The question here: at what biaxial strain in the (001) plane does the minimum direct gap of SiGeSn2O8 (P2/m) reach 1.756 eV, within 0.010 eV? We answer it with r2SCAN+D3(BJ) calculations in VASP 6.6.1. The geometries come from an earlier relaxation with PBE. Keep in mind that the runs are limited to 0, +0.75, +1.5 and +2.25 %.

Starting at 0 %, we obtain 1.849 eV. We started at the edge of the range and landed too high. From here the search can only go one way, so we try +0.75 %. This gives 1.758 eV. This is within tolerance: 1.758 eV at +0.75 %, found in two runs.